Task: among 9 crystals that contain nitrogen, find one with a shear modulus of 72 GPa to within 3 GPa. Candidates are calculated one after another with MACE-MPA-0 in MACE.

Earlier calculations give the volume per atom for all candidates, collected in this table.

```
candidate	volume per atom (Å³)
Ti5C2N3 (Immm)	9.79
ZrV3N4 (Cmmm)	9.52
ScGa5N6 (Cm)	12.07
Al2Ga4PN5 (P3m1)	12.70
Hf3NbN4 (Pmmm)	11.56
Zr2Ti2NbN5 (C2/m)	10.97
Ta3V2N5 (Amm2)	10.13
SiGeN2O (P2_1)	13.23
Sc3Ga2N5 (C2/m)	10.76
```

Among crystals that contain nitrogen, a larger volume per atom mostly goes with a lower shear modulus in earlier results. We use that to guide the choice. Run 1 is ZrV3N4, and the shear modulus comes out as 90 GPa. Too high, so we chose Ta3V2N5, with a larger volume per atom of 10.13 Å³. It gives 135 GPa. That went the wrong way for Ta3V2N5. Volume per atom clearly isn't the whole story, but the search goes on. Since the value exceeds the target, the next candidate is ScGa5N6, whose volume per atom is larger at 12.07 Å³. Its result is 84 GPa. From a straight line through the last two results, we'd want a volume per atom near 12.53 Å³. Al2Ga4PN5 comes nearest (12.70 Å³) and gives 70 GPa. This is the crystal we were looking for, found after four runs.